## Finding the biaxial strain in the (0001) plane that gives ZrSnO4 (P-3m1) a target minimum direct gap

The goal is a minimum direct gap of 2.0 eV, within 0.1 eV, for ZrSnO4 (P-3m1), and the setting we vary is the biaxial strain in the (0001) plane. All runs use PBE in FLEUR. The crystal structures used here had been relaxed beforehand with PBE+D3(BJ). The settings open to us are -1.5, -0.75, 0, +0.75 and +1.5 %, and no runs are possible in between.

The search begins at -0.75 %, where the value is 2.5 eV.
This is too high, and a single run does not tell us which way to go, so a second run is made at -1.5 %. It gives 2.6 eV.
The last step went the wrong way, so the next run is on the other side, at 0 %. It gives 2.3 eV.
The linear estimate from the last two runs is about +1.50 %. The closest setting we can use is +1.5 %, which yields 2.0 eV.
That does it: +1.5 % gives 2.0 eV, within the tolerance of the target, after four runs altogether.